Which of 11 films that contain ruthenium reaches a work function of 4.649 eV, within 0.040 eV? To answer this, I computed the work function of one candidate at a time with r2SCAN in the unnamed code.

Table 1 lists the mean nearest-neighbour distance of each candidate, taken from earlier calculations.

| candidate | crystal structure | film | mean nearest-neighbour distance (Å) |
|---|---|---|---|
| CaRu4Sn6(001) | I-42m | 14.7 Å | 2.671 |
| ThRu2Ge2(100) | I4/mmm | 4.2 Å | 2.512 |
| VRu(110) | CsCl type | 16.8 Å | 2.529 |
| Al5Cu3Ru2(100) | C2/m | 12.1 Å | 2.482 |
| RuMo(11-20) | WC type | 4.1 Å | 2.516 |
| NiRuGe2(001) | P2_1 | 4.7 Å | 2.433 |
| TiRuO4(010) | Cmmm | 13.2 Å | 1.909 |
| RuO2(001) | rutile | 15.5 Å | 1.909 |
| Co3Ni5Ru2Si20(11-20) | – | 9 Å, Ru at the surface | 2.300 |
| RuSn2(100) | I4/mcm | 12.7 Å | 2.691 |
| RuOsB4(110) | Pmm2 | 4.9 Å | 1.865 |

Among films that contain ruthenium, a larger mean nearest-neighbour distance has in earlier calculations mostly gone together with a smaller work function, and I relied on this to choose the next candidate. The first candidate was TiRuO4(010), for which I obtained a work function of 5.994 eV. This is too high, so I turned to a crystal with a larger mean nearest-neighbour distance: CaRu4Sn6(001), whose mean nearest-neighbour distance is 2.671 Å. It gave 4.655 eV. The crystal thus meets the criterion, and the search was complete after two runs.